To find which of 13 sheets that contain tungsten has a work function of 4.6 eV within 0.1 eV, calculations with PBEsol in the unnamed plane-wave code were carried out candidate by candidate.

Values of the mean nearest-neighbour distance, obtained in earlier calculations, are available for all candidates and are listed below.

```
candidate    mean nearest-neighbour distance (Å)
ReW2MoSe8                                   2.51
NbWSe4                                      2.54
ReW2MoSe4S4                                 2.43
Ta2W2MoS10                                  2.41
Ta4WS10                                     2.44
WMoTe2Se2                                   2.60
ZrWS4                                       2.44
W2MoSn2S10                                  2.42
VWS4                                        2.35
TaW2Se3S3                                   2.44
NbWTe4                                      2.73
ZrW2MoSe8                                   2.54
NbWS4                                       2.41
```

Among sheets that contain tungsten, a larger mean nearest-neighbour distance has been found in earlier results to go mostly with a smaller work function, and the choice of candidates was guided accordingly. First, NbWSe4 was calculated, yielding a work function of 5.4 eV. This result is too high, so a candidate with a larger mean nearest-neighbour distance was taken next: WMoTe2Se2, with a mean nearest-neighbour distance of 2.60 Å. It gave 4.6 eV. The result matches the target of 4.6 eV, and the search among the crystals was ended.